Among 16 films that contain calcium, we look for one with an electron affinity of 1.68 eV, within 0.10 eV. The electron affinity is calculated for one candidate at a time with PBEsol in VASP.

Previous calculations have established the band gap of every candidate. These values are collected in the following table.

```
candidate,crystal structure,film,band gap (eV)
CaAl2Si2(11-20),–,"8 Å, Ca at the surface",0.34
Ca4SiGe(101),P4/mmm,4.1 Å,0.58
CaAgAs(11-20),P6_3/mmc,8.8 Å,0.23
SrCaSi(001),Pnma,18.0 Å,0.31
CaCdAsBr(11-20),P-6m2,9.6 Å,1.50
CaLi2GeO4(100),I-42m,12.8 Å,3.55
CaF2(111),–,"9 Å, F at the surface",6.75
CaAl2O4(010),P2_1/m,3.8 Å,3.79
CaI2(001),Pnnm,9.1 Å,3.81
CaAgSb(010),Pnma,4.6 Å,0.52
CaTiO3(001),Pnma,5.3 Å,3.05
Ca2BrN(11-20),R-3m,3.7 Å,1.15
CaHF(110),half-Heusler,7.6 Å,4.00
CaLi4MgSi2(11-20),R3m,11.2 Å,0.21
CaSb2O6(11-20),P-31m,7.9 Å,1.68
Ba3Ca2S5(110),–,"11 Å, Ca at the surface",1.35
```

Earlier results for films that contain calcium show that those with a larger band gap mostly have a smaller electron affinity. This trend guides the choice among the candidates. The calculation for CaAgAs(11-20), the first candidate, gives 3.76 eV. To bring the value down toward the target, we take CaAl2O4(010), with a larger band gap of 3.79 eV. Its result is 1.67 eV. The value now falls within the accepted range around the target, so this is the crystal the search was after.